Among 8 films that contain tellurium, the workflow searches for one with an electron affinity of 3.74 eV within 0.02 eV. The electron affinity is obtained from PBEsol calculations in GPAW, one candidate at a time. Before these calculations, the structures had been relaxed with a different method, PBE. Earlier calculations provide the band gap for every candidate, as shown in the following table.

| candidate | crystal structure | film | band gap (eV) |
|---|---|---|---|
| MgTe(10-10) | wurtzite | 16.0 Å | 2.27 |
| Cd3Te2S(10-10) | – | 12 Å, S at the surface | 0.95 |
| CdTe(11-20) | wurtzite | 11.7 Å | 1.35 |
| Be2Cd2TeS3(11-20) | P3m1 | 7.8 Å | 1.68 |
| MgZn2Te3(11-20) | P3m1 | 8.9 Å | 1.89 |
| Sn3Te2Se(11-20) | P-3m1 | 4.5 Å | 1.06 |
| GeSnSb2Te5(010) | Cm | 6.2 Å | 0.70 |
| Zn2CdTe3(11-20) | P3m1 | 4.5 Å | 2.35 |

Earlier results for films that contain tellurium show that those with a larger band gap mostly have a smaller electron affinity. The next candidate is chosen with this in mind.

The search begins with CdTe(11-20), which gives 4.06 eV. The last result exceeds the target, so Be2Cd2TeS3(11-20) is calculated next, with a larger band gap of 1.68 eV. It gives 3.75 eV. That meets the target of 3.74 eV within the tolerance, and the search stops after two runs.